We want to find the biaxial strain in the (0001) plane that brings the volume per atom of SiGe4SnN8 (R3m) to 10.291 Å³, with a tolerance of 0.020 Å³, using PBEsol calculations in the unnamed plane-wave code. Runs are available only at -1, -0.5, 0, +0.5 and +1 %, and no intermediate settings may be used.

At 0 %, the starting point, the result is 10.207 Å³. At this stage the value is too low. It is known that stretching a crystal usually gives it more volume, and so the setting +1 % should bring the value closer to the target. The run gives 10.373 Å³. The straight line through the two latest runs meets the target at about +0.51 %. Taking the nearest available setting, +0.5 %, we find 10.290 Å³. That is close enough to 10.291 Å³ to meet the tolerance, and the search is therefore finished.